## Locating a crystal with a specified basal-plane product of resistivity and mean free path among crystals of two elements

Among 12 crystals of two elements, we look for one whose basal-plane product of resistivity and mean free path lies within 0.40 ×10⁻¹⁶ Ω m² of 5.68 ×10⁻¹⁶ Ω m². The calculations use VASP 6.6.1 at the PBE level, one candidate at a time. For reference, the table below lists the volume per atom of every candidate, taken from earlier calculations.

\begin{tabular}{lrr}
\hline
candidate & structure & volume per atom (Å³) \\
\hline
Al5Ni & P4/mmm & 15.01 \\
Li3In2 & R-3m & 19.21 \\
RhRu & P4/mmm & 13.90 \\
Al2Cu & CdI2 type & 14.76 \\
ZrAg & P4/nmm & 20.30 \\
AlB2 & P6/mmm & 8.59 \\
AlRu & CsCl type & 13.54 \\
Ti2Ag & P6\_3/mmc & 17.60 \\
Al3Ag & R-3m & 16.79 \\
RhIr & P4/nmm & 14.28 \\
CoAg & P-3m1 & 14.48 \\
FePd & NiAs type & 13.92 \\
\hline
\end{tabular}

Among crystals of two elements, a larger volume per atom has mostly gone with a larger basal-plane product of resistivity and mean free path in earlier results. The search uses this to decide which candidate to try.

1. The search starts with Ti2Ag. Its basal-plane product of resistivity and mean free path comes out at 20.13 ×10⁻¹⁶ Ω m².
2. Too high. The next choice is AlRu, whose volume per atom of 13.54 Å³ is smaller, and it yields 5.75 ×10⁻¹⁶ Ω m².

As this falls within the tolerance, the search ends with this crystal after two runs.